Screening films that contain arsenic by work function

We search 11 films that contain arsenic for a work function of 5.4 eV, within 0.1 eV, using LDA calculations in Quantum ESPRESSO, one candidate after another. The table below lists the mean nearest-neighbour distance of every candidate, taken from earlier calculations.

\begin{tabular}{lrrr}
\hline
candidate & crystal structure & film & mean nearest-neighbour distance (Å) \\
\hline
ZnSiAsP(11-20) & R3m & 5.7 Å & 2.25 \\
CrCoAs(100) & P4/nmm & 3.5 Å & 2.26 \\
AlB3As2P2(11-20) & R3m & 5.1 Å & 1.99 \\
TaAs(100) & I4\_1md & 6.8 Å & 2.53 \\
SrPtAs(11-20) & P6\_3/mmc & 4.2 Å & 2.59 \\
SbAs(11-20) & R3m & 4.0 Å & 2.67 \\
Sn2AsI(11-20) & R-3m & 6.4 Å & 2.88 \\
PdAs2(001) & C2/c & 13.3 Å & 2.42 \\
YVAs4(100) & Pmn2\_1 & 3.5 Å & 2.50 \\
Al4InSbAs4(010) & Imm2 & 6.2 Å & 2.48 \\
WAs(110) & I4\_1md & 7.1 Å & 2.47 \\
\hline
\end{tabular}

Earlier results for films that contain arsenic show that those with a larger mean nearest-neighbour distance mostly have a smaller work function, and this guides the choice. The first candidate is WAs(110), with a work function of 4.7 eV. That is too low, so the next candidate should have a smaller mean nearest-neighbour distance: CrCoAs(100), with 2.26 Å. It gives 5.0 eV. Too low. A smaller mean nearest-neighbour distance is needed, so AlB3As2P2(11-20) (1.99 Å) is next, giving 5.6 eV. That is too high, so the next candidate should have a larger mean nearest-neighbour distance: ZnSiAsP(11-20), with 2.25 Å. It gives 5.5 eV. Here the search ends, since this is the crystal we wanted.